Target: maximum atomic spin moment = 0.9 μB ± 0.1 μB. Candidates: 10 crystals of space group R3m that contain platinum. Method: PBE in VASP 6.6.1, one candidate per run.

Earlier calculations give the following values of density of states near the Fermi level for the candidates.

| candidate | DOS within 0.2 eV of the Fermi level (states/eV per atom) |
|---|---|
| Ni2Pd2Pt3 | 1.622 |
| CrCd2NiPt2 | 1.008 |
| CoNi2Pt | 1.313 |
| Fe2Co3Pt3 | 1.057 |
| Co3Ni2Pt3 | 1.226 |
| FeNi2Pt | 1.206 |
| MnCrCd2Pt2 | 0.585 |
| VCrCd2Pt2 | 1.060 |
| CrCd2FePt2 | 0.789 |
| Fe3Ni3Pt | 0.967 |

The choice is guided by earlier results for crystals of space group R3m that contain platinum, in which a higher density of states near the Fermi level was mostly accompanied by a smaller maximum atomic spin moment.

Run 1: Co3Ni2Pt3, 1.9 μB.

Since the value lies above the target, Ni2Pd2Pt3 is chosen for its higher density of states near the Fermi level of 1.622 states/eV per atom. It yields 0.9 μB.

With this result the crystal matches the target of 0.9 μB within the tolerance, and the search stops.